**Adjusting the thickness of a film with (001) faces to set the band gap of MgO (rock salt)**

This search aims to find the thickness of a film with (001) faces at which MgO (rock salt) attains a band gap of 3.68 eV, to within 0.01 eV, using LDA calculations in FLEUR. Before these calculations, the structures had been relaxed with PBE. Runs were possible at 4.2, 8.5, 12.7 and 17 Å and at no other settings, which limits the question to these points.

Starting at 4.2 Å, the calculation returns 3.36 eV. With the first run at a limit of the range and its value too low, the search could move in one direction only. It turned next to 8.5 Å, and the result was 3.59 eV. Continuing in the same direction, a run at 17 Å gives 3.71 eV, since the last step had not gone far enough. The target lies between the results at 8.5 Å and 17 Å, so the next run is at 12.7 Å, between the two. It gives 3.68 eV. The result falls within the tolerance, which ends the search after four runs.